The aim of this search is to identify, among 12 crystals of space group Imm2, one whose formation energy equals -2.21 eV/atom to within 0.06 eV/atom. Each candidate was calculated individually with VASP 6.6.1 at the LDA level. The table below lists the candidates together with their mean atomic mass, which is known in advance.

```
candidate    mean atomic mass (u)
Ga2In3As2P3                 72.67
Zn3TeSeS                    72.46
TiNbVN3                     38.96
TaNbSb2                    129.34
TaNbP2                      83.95
AlIn2AsP2                   65.58
Cd3TeSeS                    95.98
TiGe3O8                     32.81
TaNbAs2                    105.92
Al4GaP5                     33.25
Cr3MoN2                     46.66
TaNbBi2                    172.95
```

The choice of the next candidate draws on earlier results for crystals of space group Imm2, in which a higher mean atomic mass was mostly accompanied by a higher formation energy.

We began with TaNbSb2, obtaining a formation energy of -0.12 eV/atom.

The value lies above the target. The next candidate, TiGe3O8, has a lower mean atomic mass of 32.81 u and yields -2.22 eV/atom.

Its value matches the target of -2.21 eV/atom within the tolerance, so this is the crystal being looked for.